Selecting from sheets that contain chlorine by electron affinity

This search goes through 14 sheets that contain chlorine, calculating the electron affinity of each in turn with r2SCAN+rVV10 in VASP 6.6.1, until one reaches 5.286 eV within 0.100 eV. Structures used here were relaxed beforehand with PBE+D3(BJ). Listed below is the band gap for each candidate, taken from earlier calculations.

| candidate | form | band gap (eV) |
|---|---|---|
| CuCl | 4 layers | 2.5 |
| LiBiCl4 | 2 layers | 3.3 |
| CdCl2 | turned 180°, Cl over a deeper Cl | 4.4 |
| InClO | single layer | 3.2 |
| LiGaCl4 | 2 layers | 3.7 |
| TiCl3 | 2 layers | 0.3 |
| Mg2BrCl3 | 2 layers | 6.3 |
| MgCdCl4 | 2 layers | 4.8 |
| VCl3 | single layer | 0.6 |
| ScCl3 | 4 layers | 4.2 |
| AlCl3 | 3 layers | 5.9 |
| MgCl2 | 4 layers | 6.5 |
| VClO | single layer | 0.2 |
| HfNCl | single layer | 2.6 |

Among sheets that contain chlorine, earlier results show that a larger band gap mostly goes with a smaller electron affinity, and the choice follows this.

1. First up: InClO, with an electron affinity of 4.807 eV.
2. Below target, so the search moves to a smaller band gap: CuCl at 2.5 eV gives 3.434 eV.
3. Contrary to the rule of thumb, CuCl takes the result away from the target, showing that band gap is not the whole story. Searching continues. Since the result falls short of the target, VClO follows, with a smaller band gap of 0.2 eV, and yields 5.430 eV.
4. Linear estimate: a band gap near 0.4 eV. The closest remaining candidate is TiCl3 at 0.3 eV, which yields 5.287 eV.

With a result matching 5.286 eV, this crystal is the one looked for. It took four runs.